### Screening films with (110) faces for a set value of maximum atomic spin moment

This report tracks a search among 12 films with (110) faces for a maximum atomic spin moment of 1.0 μB within 0.1 μB, using LDA in FLEUR, one candidate per run. Relaxation of the structures was done earlier, with PBEsol.

Known density of states near the Fermi level of the candidates, from earlier calculations:

| candidate | crystal structure | film | DOS within 0.2 eV of the Fermi level (states/eV per atom) |
|---|---|---|---|
| Ni2CuPt(110) | – | 8 Å, Cu at the surface | 1.592 |
| MnFePt2(110) | – | 8 Å, Mn at the surface | 0.993 |
| FePt2Ru(110) | – | 8 Å, Ru at the surface | 1.566 |
| AlCo2Ru(110) | – | 8 Å, Ru at the surface | 1.335 |
| Fe2Ni2Ru(110) | – | 8 Å, Ru at the surface | 1.304 |
| Ni2Pt(110) | – | 8 Å, Pt at the surface | 1.786 |
| GdYN2(110) | P4/mmm | 9.8 Å | 0.017 |
| CoNiPt2(110) | – | 8 Å, Ni at the surface | 1.438 |
| MnAl2Pt3(110) | – | 13 Å, Mn at the surface | 0.509 |
| MnZn(110) | CsCl type | 10.4 Å | 0.875 |
| RaMo2(110) | – | 11 Å, Mo at the surface | 7.251 |
| MnCo(110) | CsCl type | 9.9 Å | 1.304 |

For films with (110) faces, earlier results link a higher density of states near the Fermi level mostly to a smaller maximum atomic spin moment. The next candidate is chosen accordingly.

The first calculation, for MnCo(110), gives 2.9 μB. The result is above the target, so the next candidate has a higher density of states near the Fermi level. Ni2Pt(110), at 1.786 states/eV per atom, gives 0.7 μB. A linear estimate from the last two results places the target near a density of states near the Fermi level of 1.720 states/eV per atom. The closest remaining candidate is Ni2CuPt(110), at 1.592 states/eV per atom, which gives 0.6 μB. Ni2CuPt(110) goes against the expected trend and lands further from the target, so more than density of states near the Fermi level matters here. The search continues. Since the value is too low, we pick AlCo2Ru(110), whose density of states near the Fermi level is lower at 1.335 states/eV per atom. The result is 1.0 μB. That matches the target of 1.0 μB, so this crystal is the one sought. The search ends after four runs.